At which share of Al replaced by Ti does the density of states near the Fermi level of AlRu (CsCl type) reach 0.74 states/eV per atom, within 0.02 states/eV per atom? This is answered with PBEsol calculations in VASP. The available settings are limited to 0, 33.3, 66.7 and 100 %.

The first run, at 66.7 %, gives 0.46 states/eV per atom. Below target, direction not yet known. A second run at 100 % yields 0.28 states/eV per atom.

From a straight line through the two latest results, the target is expected near 15 %. At 0 %, the nearest setting available, the result is 0.73 states/eV per atom. This meets the target of 0.74 states/eV per atom within tolerance, so no further runs are needed.